For Te (P3_221), which biaxial strain in the (0001) plane gives a density of 6.65 g/cm³ within 0.01 g/cm³? Calculations with PBE+D3(BJ) in VASP 6.6.1 decide. Given: calculations can be carried out at -0.5, 0, +0.5 and +1 % and at no intermediate or further setting.

First result, at 0 %, is 6.61 g/cm³. Result so far: too low. Known relation: stretching a crystal usually lowers its density. Next setting accordingly: −0.5 %. Value: 6.65 g/cm³. The result lies within the tolerance around the target 6.65 g/cm³. The search stops after two runs.